Selecting one of the crystals that contain nitrogen by its mean nearest-neighbour distance

SevenNet-l3i5 calculations in SevenNet 0.13.0 are run on 11 crystals that contain nitrogen, one at a time, until one shows a mean nearest-neighbour distance of 2.1772 Å within 0.0200 Å. The table lists the known mean atomic mass of every candidate.

| candidate | structure | mean atomic mass (u) |
|---|---|---|
| Ge5SnN8 | Pm | 42 |
| Hf7NbN8 | C2/m | 91 |
| TaNb2N3 | P-3m1 | 68 |
| Ti2NbCN2 | P3m1 | 38 |
| TiCrN2 | P4/mmm | 32 |
| YScGaN3 | Imm2 | 41 |
| AlB2PN2 | Imm2 | 18 |
| GaWN2 | P6_3/mmc | 70 |
| Zr5TiN6 | P-3m1 | 49 |
| Al2Mo4CN | P-3m1 | 58 |
| WMoN2 | Pmma | 77 |

In earlier results on crystals that contain nitrogen, the mean nearest-neighbour distance was mostly larger for those with a higher mean atomic mass. This trend guides the choice. The search starts with TiCrN2, which yields 2.0897 Å. The result lies below the target. A crystal with a higher mean atomic mass comes next, Ge5SnN8 (42 u), and gives 1.8668 Å. The result for Ge5SnN8 moved away from the target, against the rule of thumb, so the mean atomic mass is not all that counts. The search continues. To raise the value, the next choice has a higher mean atomic mass: WMoN2, with 77 u, giving 2.1883 Å. This crystal is the one that was looked for, so the search ends after three runs.